## The density of crystals that contain titanium and the search for a target value

We searched 10 crystals that contain titanium for one with a density of 10.559 g/cm³, within 0.200 g/cm³. Each candidate was calculated in turn with optB88-vdW in SIESTA.

The table lists the mean atomic mass of each candidate, which was already known.

| candidate | structure | mean atomic mass (u) |
|---|---|---|
| TiCo2Sn | Heusler | 71.11 |
| TiS3 | P2_1/m | 36.01 |
| Ti3Ir3SiGe2 | P3 | 99.29 |
| Ca3Ti2SnO9 | P4/mmm | 31.91 |
| ZrHfTi2O8 | I-4 | 41.12 |
| HfTi4NbC6 | P3m1 | 44.58 |
| TiNiSb | half-Heusler | 76.11 |
| TiCoCu2 | P4mm | 58.47 |
| TiSi | Cmmm | 37.98 |
| TiO2 | P4_2/nmc | 26.62 |

Among crystals that contain titanium, a higher mean atomic mass mostly goes with a higher density, according to earlier results. This trend guided the search.

Ca3Ti2SnO9 was calculated first. It gives 4.306 g/cm³. The result falls short of the target. Ti3Ir3SiGe2, with its higher mean atomic mass of 99.29 u, gives 10.637 g/cm³. It is therefore the crystal we were looking for. The search took two runs.